**Search over biaxial strain in the (10-10) plane for a prescribed mean nearest-neighbour distance of Al2GaAsP2 (P3m1)**

This search determines the biaxial strain in the (10-10) plane that brings the mean nearest-neighbour distance of Al2GaAsP2 (P3m1) to 2.3997 Å, within 0.0030 Å. Calculations use PBE and are performed in VASP 6.6.1. Runs are available only at the following settings: -3, -1.5, 0, +1.5 and +3 %.

Starting at +3 %, the result is 2.4236 Å.

Because stretching a crystal usually moves its atoms apart, and the value obtained so far is too high, the search moves to +1.5 %. This run gives 2.4157 Å.

From a linear estimate the target lies at about −1.5 %. At −1.5 %, the nearest available setting, the value is 2.3795 Å.

Assuming a linear dependence between the last two runs gives +0.2 %. The closest setting available, 0 %, yields 2.4011 Å.

This is within the tolerance, and the search ends.

The following table lists the runs above in the order in which they were made.

| strain (%) | mean nearest-neighbour distance (Å) |
|---|---|
| 3 | 2.4236 |
| 1.5 | 2.4157 |
| −1.5 | 2.3795 |
| 0 | 2.4011 |